There are 12 crystals that contain cobalt to choose from. We want one whose volume per atom is 13.05 Å³, within 0.20 Å³, and we calculate one candidate at a time with LDA in GPAW 26.7.0. The table below gives the mean atomic mass of each candidate, which is known in advance.

```
candidate       structure  mean atomic mass (u)
CoTe            NiAs type                 93.27
HfCo            CsCl type                118.71
Al3CoNi2            P-3m1                 42.88
YCoO3                R-3c                 39.17
MnCoNi2              C2/m                 57.81
CoPd                 Pmma                 82.68
CoPd            NiAs type                 82.68
CoNi               P4/mmm                 58.81
TaCo6W              Fm-3m                 89.80
Co4CuAg3            P-6m2                 77.86
Nb3Co3Si2Ge           P-6                 64.92
CoSiGe       half-Heusler                 53.22
```

In earlier results for crystals that contain cobalt, crystals with a higher mean atomic mass mostly show a larger volume per atom. The choice of candidate follows this trend. We start the search with Al3CoNi2 and obtain 11.28 Å³. Too low. To bring the value up, we move to a higher mean atomic mass. The next candidate is Nb3Co3Si2Ge with 64.92 u, and it gives 13.04 Å³. This crystal meets the target of 13.05 Å³. The search took two runs.